To find which of 12 crystals that contain tellurium reaches an effective hole mass of 0.351 mₑ (within 0.020 mₑ), I calculated candidates one after the other using LAK in VASP. For the geometries, I used structures relaxed with PBEsol.

The table below collects the minimum direct gap of the candidates from earlier calculations.

| candidate | minimum direct gap (eV) |
|---|---|
| Ge4PbTe3Se2 (Cm) | 0.490 |
| Mg3HgTe3S (Pmm2) | 1.781 |
| Mg3CdTe4 (Cm) | 2.610 |
| Be3CdTe4 (Cm) | 2.349 |
| BiSbTe2Se (Cm) | 0.377 |
| MgZn2Te3 (Imm2) | 2.443 |
| MgZn3TeS3 (P3m1) | 1.129 |
| Y2Pd2SiTe (R3m) | 0.826 |
| In2TeS (Pmn2_1) | 1.690 |
| Rb2TeBr3Cl3 (R3m) | 2.739 |
| Cd4Hg3Te6Se (Cm) | 0.471 |
| Cd5HgTeSe5 (P3m1) | 0.314 |

To choose, I relied on what earlier results show for crystals that contain tellurium: where the minimum direct gap is larger, the effective hole mass is mostly larger too.

Starting with Y2Pd2SiTe, I got an effective hole mass of 0.209 mₑ. Too low, so I picked MgZn3TeS3, whose minimum direct gap of 1.129 eV is larger. Its result was 0.342 mₑ. That puts it within the tolerance, so I stopped the search with this crystal.